# Determination of the biaxial strain in the (001) plane that gave AlRu (CsCl type) the wanted Fermi velocity

The objective was a Fermi velocity of 5.72 ×10⁵ m/s (tolerance 0.01 ×10⁵ m/s) for AlRu (CsCl type), adjusted through the biaxial strain in the (001) plane. Runs were done in GPAW 26.7.0 with r2SCAN. The available runs covered -2.4, -1.2, 0, +1.2 and +2.4 %, and nothing in between or beyond.

Run one was done at 0 % and gave 5.79 ×10⁵ m/s. This was too high. With only one run, the direction was not yet known, so a second run was made at +2.4 %. It gave 5.68 ×10⁵ m/s.

The last two runs, joined by a straight line, indicated about +1.5 %. At +1.2 %, the closest available, the result was 5.71 ×10⁵ m/s. This satisfied the target value, 5.72 ×10⁵ m/s, within the tolerance. The search was stopped after three runs.